## Dependence of the lattice parameter a of SrLi2SnS4 (I-42m) on pressure

This experiment determines, with PET-OMat-S in UPET, the pressure at which SrLi2SnS4 (I-42m) has a lattice parameter a within 0.005 Å of 6.639 Å. The available settings are limited to 0, 1, 2 and 3 GPa, and each run uses one of these.

At 0 GPa the first result is 6.701 Å. The current result is too high. It is known that pressure usually shortens the lattice parameters, so the search moves to 2 GPa, where the value is 6.637 Å. The result agrees with the target of 6.639 Å to within the tolerance, so the search is complete after two runs.